Our task is to find the biaxial strain in the (0001) plane that brings the mean nearest-neighbour distance of Si2GeSn (P31m) to 2.4241 Å, within 0.0020 Å. Each trial is a calculation with r2SCAN, run in the unnamed plane-wave code. Runs can only be made at -3, -2, -1 and 0 %.

The first run, at 0 %, gives 2.4345 Å.

Here the result is too high. Since stretching a crystal usually moves its atoms apart, we can tell where to look rather than guess. The next run uses −2 %, and it yields 2.4117 Å.

A straight line through the last two runs reaches the target at about −0.9 %. The nearest available setting is −1 %, which gives 2.4242 Å.

We are now within the tolerance, and the search is complete.